At which pressure does the mean nearest-neighbour distance of Ti2V3MoN6 (P3m1) reach 2.051 Å, within 0.002 Å? Calculations with PBE in VASP answer this. The calculations are limited to 0, 5, 10 and 15 GPa.

First result: 2.082 Å, at 0 GPa. Because pressure usually brings the atoms closer together, a result that is too high points to 10 GPa. That run gives 2.061 Å. A straight line through the last two runs reaches the target near 14.8 GPa. The nearest available setting, 15 GPa, gives 2.051 Å. The target, 2.051 Å, is met within tolerance, and the search ends.